In this example we had 13 crystals of space group P-4m2 and wanted to find one with a density of 5.81 g/cm³, within 0.20 g/cm³. We calculated the density with PBEsol in VASP, one candidate at a time. Before starting, we collected the known mean atomic mass of each candidate in a table.

| candidate | mean atomic mass (u) |
|---|---|
| MgZn3Se4 | 67 |
| Ga3AlAs4 | 67 |
| Cd6SeS5 | 76 |
| AlInB4As2P4 | 38 |
| AlGa2InAs4 | 73 |
| MgZn3O4 | 36 |
| Li2FeTe2 | 65 |
| GeSiC2 | 31 |
| Hg4TeSeS2 | 134 |
| NbVFe2Sb2 | 83 |
| MnCoCu3Pd3 | 78 |
| RbCrCuN2 | 46 |
| CdSnTe2 | 122 |

We used a trend seen in earlier results for crystals of space group P-4m2: those with a higher mean atomic mass mostly had a higher density. This guided which candidate we picked.

As the first candidate we took AlInB4As2P4. The result was 4.08 g/cm³. We were below the target. Following the rule of thumb, we tried MgZn3Se4, whose mean atomic mass of 67 u is higher. The result was 4.78 g/cm³. A straight line through the last two results put the target at a mean atomic mass of about 110 u. Of the candidates left, CdSnTe2 came nearest (122 u), and it gave 5.14 g/cm³. Too low. We moved to a crystal with a higher mean atomic mass and chose Hg4TeSeS2, at 134 u. Its result was 7.80 g/cm³. At this point the search stopped without a match. Based on the results so far and the rule that guided the search, the crystal we wanted should have had a mean atomic mass between 122 u and 134 u, but none of the untried candidates fell in that range. The closest result came from CdSnTe2, with 5.14 g/cm³.